Adjustment of pressure to reach a set lattice parameter c for GeSb2Se4 (I-4m2)

This search determined the pressure at which the lattice parameter c of GeSb2Se4 (I-4m2) equalled 11.14 Å within 0.02 Å, using PBEsol in Quantum ESPRESSO. Only the settings 0, 2, 4, 6 and 8 GPa were open to calculation.

Starting at 6 GPa, the calculation returned 10.77 Å.

2 GPa was tried next and gave 11.00 Å. It had been chosen because the value was too low and because pressure usually shortens the lattice parameters.

The straight line through the two most recent results crossed the target near -0.4 GPa. At 0 GPa, the nearest available setting, the result was 11.14 Å.

This was within the tolerance, and the search ended.